# Finding the pressure at which LaS (rock salt) has the desired Fermi velocity

For LaS (rock salt), the pressure is sought at which the Fermi velocity equals 7.39 ×10⁵ m/s to within 0.01 ×10⁵ m/s. The calculations use r2SCAN+D4 in VASP 6.6.1. Calculations are possible at 0, 1, 2 and 3 GPa and at no other settings.

The search begins at 0 GPa, with a result of 7.31 ×10⁵ m/s. Since the first run was made at an extreme setting and returned a value that was too low, the search can continue in one direction only. The next run used 2 GPa and gave 7.47 ×10⁵ m/s. A linear estimate through the two latest runs gives about 1.0 GPa. The run at the nearest setting, 1 GPa, yields 7.39 ×10⁵ m/s. The result lies within the tolerance of the target value, so the search is complete after three runs.